## The pressure that gives VW3Se2S6 (P3m1) a chosen lattice parameter a

The target is a lattice parameter a of 3.191 Å for VW3Se2S6 (P3m1), with a tolerance of 0.002 Å. The setting varied is the pressure. Each run uses r2SCAN+D3(BJ) in VASP. The set of possible settings was limited to 0, 1, 2 and 4 GPa.

The starting point is 4 GPa. It gives 3.167 Å. The result so far is too low. It is known that pressure usually shortens the lattice parameters. The next run therefore uses 2 GPa. It gives 3.183 Å.

Fitting a straight line to the last two runs points to about 1.0 GPa. We take 1 GPa as the nearest option. The result is 3.192 Å. The tolerance is met, and the search stops after three runs.